Target lattice parameter b of TaNbO5 (C2/m) by varying the pressure

Using VASP 6.6.1 and PBEsol, we sought the pressure at which the lattice parameter b of TaNbO5 (C2/m) comes to 7.6446 Å, with a tolerance of 0.0040 Å. We can run at 0, 2, 4 and 6 GPa and at no other setting.

The run at 0 GPa comes first and gives 7.7165 Å. So far the result is too high, and pressure usually shortens the lattice parameters. The search therefore moves to 4 GPa, with 7.6745 Å. A linear estimate from the last two runs puts the target at about 6.8 GPa, so we run the closest setting, 6 GPa, and get 7.6441 Å. The result is within tolerance, which ends the search after three runs.